You want to know which of 9 crystals that contain silicon comes to a band gap of 5.655 eV, give or take 0.200 eV. I work through them one at a time with LDA in GPAW. From earlier calculations, the candidates have the following values of mean nearest-neighbour distance.

```
candidate          mean nearest-neighbour distance (Å)
SiO2 (P2_13)                                      1.61
MoSiGe (Cm)                                       2.59
SiGe (C2/m)                                       2.36
HfWSiC (R3m)                                      2.26
SiC (wurtzite)                                    1.88
CoSi (CsCl type)                                  2.37
YOs2Si2 (I4/mmm)                                  2.52
ZrHfSi2O8 (I-4m2)                                 1.71
SiO2 (P3_121)                                     1.62
```

For crystals that contain silicon, earlier results show the band gap mostly falling as the mean nearest-neighbour distance rises. I use this to pick the next candidate.

I start with YOs2Si2, which gives 0.000 eV. That is too low, so I take a crystal with a smaller mean nearest-neighbour distance next: SiO2 (P3_121), whose mean nearest-neighbour distance is 1.62 Å. It gives 5.771 eV. This lies within the tolerance, so the search ends with this crystal after two runs.